For CuInS2 (P-4m2), the strain along [100] under uniaxial stress is varied until the volume per atom is 20.696 Å³ within 0.010 Å³. All runs use PBEsol in the unnamed plane-wave code. Runs are possible only at the following settings: -2, -1, 0, +1 and +2 %.

The first run, at +1 %, gives 20.832 Å³. The current value is too high. It is known that stretching a crystal usually gives it more volume. The next setting is therefore -1 %, giving 20.693 Å³. That is close enough to the target, so the search stops here.